# Selection from crystals of space group C2 that contain carbon by maximum zone-centre phonon frequency without LO shift

The search covers 8 crystals of space group C2 that contain carbon, with the aim of finding a maximum zone-centre phonon frequency without LO shift of 622.25 cm⁻¹ (tolerance 20.00 cm⁻¹). Candidates were calculated one after another with SevenNet-0 in SevenNet. For each candidate, the bulk modulus is available from earlier calculations and is given in the following table.

| candidate | bulk modulus (GPa) |
|---|---|
| ZrHf5C2 | 79.0 |
| Si3GeC2 | 144.3 |
| SnC3O8 | 87.1 |
| Si3CO8 | 30.1 |
| ZrHf2CN2 | 239.0 |
| Si2SnCO8 | 31.6 |
| SnC2O6 | 82.3 |
| Si5SnC6 | 202.0 |

Earlier results for crystals of space group C2 that contain carbon show that those with a higher bulk modulus mostly have a lower maximum zone-centre phonon frequency without LO shift. This trend guided the choice of candidates.

1. First, Si3GeC2 was calculated. The result is 734.28 cm⁻¹.
2. Since the value exceeds the target, Si5SnC6 was taken next because of its higher bulk modulus of 202.0 GPa. The result is 831.05 cm⁻¹.
3. The result for Si5SnC6 moved away from the target, contrary to the rule of thumb, so the bulk modulus alone does not determine the outcome. The search was continued. To lower the result, a candidate with a higher bulk modulus was selected: ZrHf2CN2, with 239.0 GPa. It gives 611.85 cm⁻¹.

This crystal meets the criterion, and the search stops here.